At which strain along [110] under uniaxial stress does the uniaxial stress of Si (diamond) come to -2.52 GPa, within 0.20 GPa? Calculations with PBE in VASP 6.6.1 answer this. At present, the runs are limited to -1.5, -0.75, +0.75 and +1.5 %.

At +0.75 %, the starting run gives 1.17 GPa. It is known that more stretching needs more tensile stress. With the current value too high, the next setting is -0.75 %, and it gives -1.21 GPa. By a linear estimate from the last two runs, the target lies at about -1.58 %. Running at -1.5 %, the nearest available setting, gives -2.45 GPa. This is within the tolerance, so the search ends here.